The task is to find, among 11 films with (11-20) faces, a crystal with an ionisation energy of 5.047 eV give or take 0.040 eV. We work through the candidates one by one, using r2SCAN in the unnamed plane-wave code. The atomic positions and cell shapes were relaxed in advance, using PBEsol. For each candidate, the band gap is already known from earlier calculations. The values are collected in the following table.

| candidate | crystal structure | film | band gap (eV) |
|---|---|---|---|
| GaIn2As3(11-20) | P3m1 | 6.3 Å | 0.60 |
| Si2Ge3Sn(11-20) | P3m1 | 4.0 Å, H-capped | 2.30 |
| Zr2AuIrSn2(11-20) | R3m | 4.5 Å | 0.26 |
| Ge3Sn(11-20) | P3m1 | 10.4 Å, H-capped | 1.07 |
| Zn2CdHgS4(11-20) | P3m1 | 5.9 Å | 2.41 |
| SiGe2Pb(11-20) | P3m1 | 8.3 Å | 0.35 |
| In5As3N2(11-20) | R3m | 5.9 Å | 0.54 |
| SiGe2Sn(11-20) | P3m1 | 8.2 Å, H-capped | 1.48 |
| ZnHg4Te4Se(11-20) | R3m | 6.7 Å | 1.13 |
| GaInSb2(11-20) | P3m1 | 4.5 Å | 1.49 |
| AlInSbP(11-20) | R3m | 4.2 Å | 1.99 |

Among films with (11-20) faces, a larger band gap usually goes with a higher ionisation energy, according to earlier results. This helps us decide which candidate to try next.

Starting with SiGe2Pb(11-20), we find an ionisation energy of 4.798 eV.

That is too low, so next we take a crystal with a larger band gap: In5As3N2(11-20), whose band gap is 0.54 eV. It gives 5.055 eV.

That makes this crystal the one we wanted, and the search is done.